For VWS4 (P-6m2), the biaxial strain in the (10-10) plane is sought that gives a strain normal to the plane of -0.82 %, with a tolerance of 0.08 %. All runs use PBE+D3(BJ) in the unnamed plane-wave code. No setting other than -3, -1.5, +1.5 and +3 % can be used in the runs.

An initial run at -3 % returns 0.83 %. At this stage the result is too high, and a crystal that is stretched in a plane usually gets thinner across it. Setting -1.5 % is therefore run next. It gives 0.40 %. Estimate (straight line through the last two runs): about +2.8 %. Next run at +3 %, nearest available. Result: -0.83 %. This is within the tolerance, and the search ends.

For reference, the complete set of runs is given below in the order of execution.

| strain (%) | normal strain (%) |
|---|---|
| -3 | 0.83 |
| -1.5 | 0.40 |
| 3 | -0.83 |